Finding the biaxial strain in the (010) plane at which MnFeNi5Pd (Immm) reaches a target volume per atom

Here the biaxial strain in the (010) plane is varied until the calculated volume per atom of MnFeNi5Pd (Immm) lies within 0.03 Å³ of 11.73 Å³. All runs use PBEsol in the unnamed plane-wave code. Calculations are limited to a fixed set of settings, namely -1.2, 0, +1.2 and +2.4 %.

The first run, at 0 %, gives 11.36 Å³. It is known that stretching a crystal usually gives it more volume. With the value so far too low, the workflow continues on the side this indicates and calculates +1.2 %, which yields 11.54 Å³. A straight line through the last two runs reaches the target at about +2.5 %. The nearest available setting is +2.4 %, which gives 11.73 Å³. This meets the target within the allowed tolerance, and the search ends with three runs in total.